Finding the biaxial strain in the (0001) plane that gives InBP2 (R3m) a target strain normal to the plane

At what biaxial strain in the (0001) plane does the strain normal to the plane of InBP2 (R3m) reach 0.9 %, to within 0.1 %? This is answered with a series of PBE calculations in VASP. The workflow supports runs at the following settings only: -2.4, -1.2, +1.2 and +2.4 %.

A first calculation at +2.4 % returns -1.0 %. At this point the result is too low. It is known that a crystal that is stretched in a plane usually gets thinner across it, so the search moves to -1.2 %, obtaining 0.5 %.

A straight line through the last two runs reaches the target at about -2.2 %. The nearest available setting is -2.4 %, which gives 1.2 %. Neither -2.4 % nor -1.2 % gives a result within the tolerance, although the target of 0.9 % lies between their values and no setting exists between them. The best available is -2.4 % with 1.2 %. By straight-line interpolation, the target would be reached at about -1.9 %.

The following table records each of the runs in turn, from first to last.

| strain (%) | normal strain (%) |
|---|---|
| 2.4 | -1.0 |
| -1.2 | 0.5 |
| -2.4 | 1.2 |